Finding a target band gap among crystals that contain aluminium

Among 12 crystals that contain aluminium, one with a band gap of 3.2 eV (tolerance 0.1 eV) is wanted. Candidates are calculated singly with PBE+D3 in CP2K 2026.2. The crystal structures were relaxed beforehand with PBEsol. The mean atomic mass is available for each candidate beforehand:

```
candidate     structure  mean atomic mass (u)
RbAlO2            Fd-3m                 36.11
Al3GaIn3P7          R3m                 50.85
AlIn6Sb2As5          Cm                 95.29
Al6GaBN8          F-43m                 22.16
Al3Ag        Cu3Au type                 47.20
AlGa7Sb8          P-4m2                 93.07
Al4SbAs2P          Pmm2                 51.31
Al2InP3           I-4m2                 43.62
AlGaIn2Se6           R3                 80.02
CaLiAlF6           P312                 20.89
Al5As2P3          I-4m2                 37.77
Al2Cu              Cmcm                 39.17
```

Previous results for crystals that contain aluminium show mean atomic mass and band gap moving in opposite directions in most cases, with a higher mean atomic mass usually paired with a smaller band gap. This guides the selection.

The search begins with AlIn6Sb2As5, whose band gap is 0.0 eV.

Too low. The next candidate, Al4SbAs2P, has a lower mean atomic mass of 51.31 u and gives 0.9 eV.

Below the target, so the search turns to a lower mean atomic mass. Al6GaBN8, at 22.16 u, yields 3.2 eV.

This is the crystal the search was looking for.